## Selection among crystals of space group Cm by band gap

This section searches 12 crystals of space group Cm for a band gap of 0.63 eV within 0.10 eV, calculating one candidate after another with HSE06 in VASP 6.6.1. The atomic positions and cell shapes come from an earlier relaxation with r2SCAN. Known mean atomic mass of the candidates:

```
candidate	mean atomic mass (u)
ZrHf2TiO8	52
ZrSi5Ge6	56
Ta2AsP	117
AlGaIn2P4	56
NiPd7B4	71
Si5Ge3Sn2	60
ScGaIn2O6	44
Cd4HgTe2Se3	114
La2C2SO	58
ZrTiSnPb3O9	68
Y3Sc4N7	39
In6SbAs3P2	91
```

Rule from earlier results, limited to crystals of space group Cm: a higher mean atomic mass mostly goes with a smaller band gap. This rule guides the choice.

Y3Sc4N7 is calculated first. Its band gap is 1.02 eV. The result exceeds the target. The next candidate has a higher mean atomic mass: ScGaIn2O6 (44 u), giving 3.64 eV. The result for ScGaIn2O6 does not follow the rule of thumb and moves away from the target. The mean atomic mass alone does not govern the outcome. The search continues. Since the value lies above the target, In6SbAs3P2 is chosen for its higher mean atomic mass of 91 u. It yields 0.49 eV. Since the value lies below the target, NiPd7B4 is chosen for its lower mean atomic mass of 71 u. It yields 0.00 eV. The result for NiPd7B4 runs counter to the expected trend and moves away from the target, which shows that more than the mean atomic mass is involved. Further candidates are calculated. Since the value lies below the target, Si5Ge3Sn2 is chosen for its lower mean atomic mass of 60 u. It yields 0.62 eV. With 0.62 eV, Si5Ge3Sn2 meets the target of 0.63 eV after five runs.